We sought the biaxial strain in the (11-20) plane at which the density of SiC (P6_3mc) reaches 3.254 g/cm³, within 0.009 g/cm³. The density was calculated with PBEsol in VASP 6.6.1. Only -1.6, -0.8, 0, +0.8 and +1.6 % are available as settings for the runs.

A first calculation at 0 % yields 3.216 g/cm³. The current result is too low. Because stretching a crystal usually lowers its density, the search moved to -1.6 %, which gave 3.301 g/cm³. From a straight line through the last two results, the target lies at about -0.72 %. At -0.8 %, the closest setting, the value is 3.259 g/cm³. The search stops here, since the result matches 3.254 g/cm³ within the tolerance.